The study seeks the biaxial strain in the (10-10) plane at which HfCo6Ge6 (P6/mmm) has a density of 9.94 g/cm³, within 0.02 g/cm³. We run PBEsol in the unnamed plane-wave code to find it. Runs are available at -1.6, -0.8, 0, +0.8 and +1.6 % and at no other setting.

We start at −0.8 % and obtain 9.84 g/cm³.

With the value too low, the study turns to the side that the physics favours, because stretching a crystal usually lowers its density. It runs −1.6 % and obtains 9.94 g/cm³. That meets the target of 9.94 g/cm³ within the tolerance, and the search stops after two runs.